Calculations with LAK in VASP are used to find the strain along [0001] under uniaxial stress for which Al3Sb2As (P3m1) attains a minimum direct gap of 0.944 eV, to within 0.003 eV. The settings considered here are restricted to -3, -1.5, 0, +1.5 and +3 %.

At 0 %, a value of 0.929 eV is obtained. As the value lies below the target and one run alone does not indicate the trend, −1.5 % is tried next, giving 0.945 eV. The target is thus reached within the tolerance, and the search was completed after two runs.